A crystal with a chosen density from among crystals that contain aluminium

The question here is which of 12 crystals that contain aluminium has a density of 5.53 g/cm³, within 0.10 g/cm³. The density is calculated with revPBE in SIESTA, for one candidate at a time.

What is known in advance is the mean atomic mass of each candidate, set out below.

```
candidate	mean atomic mass (u)
AlNiCu2 (F-43m)	53.19
ScAlAg2O4 (P-3m1)	43.96
Sc4AlGaN6 (Cm)	30.05
Mn3AlC (Pm-3m)	40.76
Al4NiCu2Pt (Pmm2)	61.10
Al2Ga2SnO8 (C2/m)	33.85
Y2AlInN4 (Pmm2)	46.96
Al2Cu (P-3m1)	39.17
TiAlBi2O6 (P4/mmm)	58.88
AlN (wurtzite)	20.49
Al3In (Cu3Au type)	48.94
AlInO3 (cubic perovskite)	37.96
```

The candidates are chosen with a rule drawn from earlier results for crystals that contain aluminium, in which those with a higher mean atomic mass have mostly shown a higher density. A first calculation, for AlNiCu2, gives 7.12 g/cm³. Being too high, this points towards a lower mean atomic mass. The candidate Al2Cu, with a mean atomic mass of 39.17 u, gives 4.36 g/cm³. On a linear estimate from the last two results, the target corresponds to a mean atomic mass of roughly 45.11 u. The closest remaining candidate is ScAlAg2O4, at 43.96 u, which yields 5.57 g/cm³. This meets the target 5.53 g/cm³ within the tolerance, and the search among the crystals concludes after three runs.